The aim here is to find the strain along [001] under uniaxial stress at which Si4GeSnN8 (Pm) has a mean nearest-neighbour distance of 1.772 Å, to within 0.001 Å, using SevenNet-0 in SevenNet. We can run calculations at -3, -1.5, 0, +1.5 and +3 %, and at no other settings.

The first run, at +1.5 %, gives 1.775 Å. It is well established that stretching a crystal usually moves its atoms apart. With the current value too high, the sensible next choice is −1.5 %, and it yields 1.768 Å.

From a linear estimate based on the last two runs, the target lies at about +0.2 %. Running at 0 %, the nearest available setting, yields 1.772 Å. That does it. The run at 0 % gives 1.772 Å, which meets the target after three runs.